Search of crystals of space group R32 by density

Goal: a density of 3.3 g/cm³, within 0.3 g/cm³. Candidates: 15 crystals of space group R32. Method: SevenNet-l3i5 in SevenNet, one candidate per run.

For every candidate, the mean atomic mass is already available:

```
candidate  mean atomic mass (u)
LuYAl2O6                   41.4
LaYO3                      55.2
Sc4S3O3                    32.4
HfTi2PbO6                  57.7
GaIn3O6                    51.0
Al2PbB2O7                  32.9
LiTa2AgO6                  57.3
CoSnO3                     45.1
Nb3Ga2W3                  121.2
BaLaSn2O6                  61.0
AlInO3                     38.0
AlIn3O6                    46.7
HfCdO3                     67.8
Ni6Bi5Sb                  126.6
BaAl2SnO6                  40.6
```

The rule for crystals of space group R32 is simple. A higher mean atomic mass mostly comes with a higher density. So mean atomic mass guides the search. First candidate: LiTa2AgO6. Result: 8.1 g/cm³. Too high. Next is Al2PbB2O7, whose mean atomic mass is lower (32.9 u). The result is 3.8 g/cm³. The result is above the target. We pick a crystal with a lower mean atomic mass. This is Sc4S3O3, at 32.4 u. It gives 3.3 g/cm³. This is the crystal we were looking for.